## A target elastic constant C11 among crystals that contain oxygen

Among 11 crystals that contain oxygen, I looked for one with an elastic constant C11 of 229.28 GPa, give or take 8.00 GPa. Each candidate was calculated separately with MACE-MPA-0 in MACE.

These are the formation energy values from earlier calculations, one per candidate:

| candidate | structure | formation energy (eV/atom) |
|---|---|---|
| CaSnO3 | R-3 | -2.42 |
| Ba3CaN2O | P4/mmm | -1.00 |
| NaLiNbO2 | P3m1 | -1.75 |
| NaAg7O4 | R-3m | -0.33 |
| Sr3NbAlO7 | I4mm | -3.02 |
| MgHfAl2O6 | R3 | -3.20 |
| ZrO2 | P4_2/mnm | -3.48 |
| Al2CuAgO4 | P-6m2 | -2.15 |
| Ca2CuAsO4 | P4/mmm | -1.86 |
| Li2BiAsO6 | R3 | -1.52 |
| MgSc4CdO8 | F-43m | -3.19 |

Looking at earlier results for crystals that contain oxygen, those with a higher formation energy tend to have a lower elastic constant C11. I used that to pick candidates.

1. The first candidate is Ba3CaN2O, and its elastic constant C11 comes out at 73.80 GPa.
2. That's too low, so next is a crystal with a lower formation energy: Sr3NbAlO7, at -3.02 eV/atom. It gives 248.87 GPa.
3. A straight line through the last two results puts the target at a formation energy of about -2.79 eV/atom. Of the candidates left, CaSnO3 is closest (-2.42 eV/atom), and it gives 229.80 GPa.

This crystal fits 229.28 GPa, which means the search is over after three runs.